This section follows a search among 13 crystals that contain silicon for an elastic constant C44 of 65.2 GPa, within 5.0 GPa, in which the candidates are calculated one at a time with PW91 in SIESTA. For each of the candidates, the mean nearest-neighbour distance has been determined in previous calculations. The values are as follows.

| candidate | structure | mean nearest-neighbour distance (Å) |
|---|---|---|
| Si2PbC3 | P3m1 | 1.949 |
| ZrSi | rock salt | 2.703 |
| MgSiN2 | I-42d | 1.858 |
| HfNiSi | half-Heusler | 2.509 |
| SiSn | P3m1 | 2.552 |
| LuIn2Si | P4/mmm | 3.031 |
| MgSiAs2 | I-42d | 2.464 |
| Ti2Pt2SiGe | P-4m2 | 2.569 |
| OsSi | P2_13 | 2.394 |
| RuSi | P2_13 | 2.404 |
| Mn3Si | Cu3Au type | 2.543 |
| MgSiP2 | I-42d | 2.354 |
| Ni3Si | Cu3Au type | 2.479 |

Earlier results for crystals that contain silicon show that those with a larger mean nearest-neighbour distance mostly have a lower elastic constant C44. This guides the choice among the candidates.

For the first candidate, Mn3Si, the elastic constant C44 is found to be 135.0 GPa.

To bring the result down, a crystal with a larger mean nearest-neighbour distance is chosen, namely ZrSi at 2.703 Å, and it yields 23.2 GPa.

A linear estimate through the last two points gives a mean nearest-neighbour distance of about 2.643 Å for the target. The remaining candidate closest to this is Ti2Pt2SiGe, with 2.569 Å, and the calculation gives 84.5 GPa.

With the value of 84.5 GPa for Ti2Pt2SiGe as the nearest result, the search has reached its end. What has been computed so far, read together with the rule that shaped the search, requires a mean nearest-neighbour distance between 2.569 Å and 2.703 Å. Among the candidates still untried, none has a mean nearest-neighbour distance in that range.